# A search over crystals that contain boron for a given estimated Vickers hardness

The task is to pick out, from 13 crystals that contain boron, a crystal whose estimated Vickers hardness is 31.59 GPa within 0.60 GPa. Each candidate is calculated in turn with PET-MAD-S 1.6, using UPET. Here is the formation energy of each candidate, as known from earlier calculations:

| candidate | structure | formation energy (eV/atom) |
|---|---|---|
| In4B2As3P3 | Cm | -0.1349 |
| InBAsP | P3m1 | 0.0282 |
| AlB5P5N | P31m | -0.3577 |
| GaB3P4 | P-43m | -0.2970 |
| GaBSbAs | Pmm2 | 0.0762 |
| Ga2InB2As5 | I-4m2 | -0.0790 |
| B4SbAsP2 | Cm | -0.0975 |
| Al2BAs2P | I-4m2 | -0.3157 |
| B3PN2 | I-4m2 | -0.6000 |
| B4SbAs3 | P-43m | 0.0464 |
| InB2Sb3 | Imm2 | 0.2762 |
| GaB3P4 | Cm | -0.3357 |
| InBSbP | P3m1 | 0.0330 |

Earlier results for crystals that contain boron show that those with a higher formation energy mostly have a lower estimated Vickers hardness, so I used that to guide the choice.

The first candidate was GaB3P4 (P-43m), with an estimated Vickers hardness of 16.89 GPa. The result lies below the target. The next candidate was B3PN2, with a lower formation energy of -0.6000 eV/atom, and it gave 31.76 GPa. Since that is close enough to 31.59 GPa, this crystal is the one the search was meant to find, and the search ends after two runs.